Which of the films with (11-20) faces has the wanted ionisation energy

This entry searches 9 films with (11-20) faces for one whose ionisation energy is 6.18 eV to within 0.07 eV. Candidates are calculated one after another with HSEsol, using VASP. Before these calculations, each structure was relaxed with PBE.

Earlier calculations give the band gap of each candidate, as listed in the table below.

```
candidate            crystal structure                   film  band gap (eV)
Cd2TeSe(11-20)                    P3m1                  6.8 Å            2.4
CaGa2P2(11-20)                P6_3/mmc                  7.7 Å            0.6
InSb(11-20)                   wurtzite                  9.4 Å            1.4
Cd2SeS(11-20)                     P3m1                  6.4 Å            2.7
SnPb2SeS2(11-20)                  P3m1                  4.3 Å            2.0
Al3As2P(11-20)                    P3m1                  8.0 Å            1.9
Lu2Sc2BiSb2P(11-20)                  –  9 Å, P at the surface            0.6
Sn2Pb3Se3S2(11-20)                R-3m                  8.6 Å            1.6
Al2InP3(11-20)                    P3m1                  6.0 Å            1.3
```

Within films with (11-20) faces, previous results suggest that a larger band gap usually comes with a higher ionisation energy, so the band gap serves as a guide. The calculation for CaGa2P2(11-20), the first candidate, yields an ionisation energy of 3.98 eV. The value is too low, which points to a larger band gap. The next choice, Cd2TeSe(11-20) at 2.4 eV, yields 6.21 eV. The value is close enough to the target of 6.18 eV, so the search ends with this crystal.